Using r2SCAN in GPAW, we calculate the ionisation energy of 11 films that contain magnesium in sequence until one reaches 4.9 eV within 0.1 eV.

The table lists the band gap for every candidate, taken from previous calculations.

| candidate | crystal structure | film | band gap (eV) |
|---|---|---|---|
| Cs2MgCdBr6(10-10) | P-3m1 | 13.1 Å | 4.05 |
| Mg4PBr5(10-10) | P-62m | 6.8 Å | 3.16 |
| MgTi2O5(001) | Cmcm | 10.0 Å | 2.71 |
| MgO(10-10) | wurtzite | 8.6 Å | 3.53 |
| MgCdTe2(11-20) | R3m | 6.9 Å | 2.34 |
| MgCdS2(11-20) | R-3m | 11.4 Å | 1.32 |
| MgTe(110) | rock salt | 16.7 Å | 0.95 |
| MgGeO3(001) | Pnma | 5.0 Å | 2.86 |
| MgBeSe2(11-20) | P3m1 | 7.8 Å | 3.73 |
| KMgBi(100) | P4/nmm | 7.3 Å | 0.74 |
| Mg3HgSe2S2(11-20) | P3m1 | 6.2 Å | 2.51 |

Earlier results for films that contain magnesium show that a larger band gap mostly goes with a higher ionisation energy, which guides the choice of candidates.

We start with Cs2MgCdBr6(10-10), which gives 6.1 eV. Too high: the next candidate needs a smaller band gap. MgCdTe2(11-20), at 2.34 eV, yields 5.7 eV. Since the value lies above the target, we choose MgCdS2(11-20), a crystal with a smaller band gap (1.32 eV). It returns 5.3 eV. The result exceeds the target. We turn to KMgBi(100), whose band gap is smaller at 0.74 eV, and obtain 3.7 eV. A linear estimate from the last two results places the target near a band gap of 1.18 eV. The closest remaining candidate, MgTe(110) at 0.95 eV, yields 4.9 eV. The search concludes with this crystal, which matches the target.